This search fixes the volume per atom for which Pb (fcc) reaches a pressure of 1.2 GPa, give or take 0.2 GPa. Calculations: PBEsol+D4, VASP. The setup allows runs at 28.503, 29.11, 29.716 and 31.535 Å³ and at no other settings.

At 29.11 Å³ the calculation returns 0.0 GPa.

So far the value is too low, and a smaller volume means a higher pressure. This points to 28.503 Å³ as the next setting. It gives 1.2 GPa.

We stop at 28.503 Å³, where the value of 1.2 GPa meets the target. The search uses two runs.